We determine, through calculations with PBE in GPAW 26.7.0, the pressure at which the density of SnPbB12 (P4/mmm) equals 5.443 g/cm³ within 0.020 g/cm³. Runs were possible at 0, 3, 6 and 12 GPa and at no other settings, which limits the question to these points.

The search opens with a run at 0 GPa, which gives 5.070 g/cm³. The value so far was too low. Because pressure raises the density, the next run used 3 GPa, which gave 5.168 g/cm³. The straight line through the two latest points crosses the target at about 11.4 GPa, and the nearest available setting, 12 GPa, yields 5.435 g/cm³. The value is therefore acceptable, and the search concludes after three runs in total.